**Finding a crystal with a given minimum direct gap among crystals that contain indium**

Which of 13 crystals that contain indium has a minimum direct gap of 0.505 eV, within 0.080 eV? To answer this, WC calculations are run in FLEUR on one candidate after another. Before these calculations, the structures were relaxed with a different method, PBEsol. The known values of the mean atomic mass for the candidates are collected in the following table.

```
candidate,structure,mean atomic mass (u)
YIn2N3,Immm,60.1
ScAl2InN4,P2/m,33.7
AlGaIn2O6,R3,42.2
GaInN2,R-3m,53.1
GaIn2AsP2,Imm2,72.7
In2BP3,I-4m2,55.6
YAlInN3,C2/m,45.5
Sc3GaIn2N6,P3m1,43.2
GaInN2,P-4m2,53.1
AlInO3,R3,38.0
YSc3InN5,R3m,40.9
AlGaInP3,Imm2,50.7
YSc2InN4,P2/m,43.7
```

Earlier results for crystals that contain indium indicate that a higher mean atomic mass mostly goes together with a smaller minimum direct gap. The choice of candidates was based on this.

The search begins with YSc3InN5, for which the calculation gives 1.268 eV. Since the result lies above the target, the next candidate should have a higher mean atomic mass. This is AlGaInP3, with 50.7 u, and its calculation gives 1.397 eV. With AlGaInP3, the result moved in the direction opposite to the one suggested by the mean atomic mass. The rule of thumb is thus only approximate, and the search proceeds. With the result too high, YIn2N3 is chosen next for its higher mean atomic mass of 60.1 u. It gives 0.622 eV. As this is above the target, the next candidate is GaIn2AsP2, whose mean atomic mass of 72.7 u is higher. Its calculation yields 0.456 eV. With this result the search is complete: this crystal is the one that was looked for, and it took four runs to find it.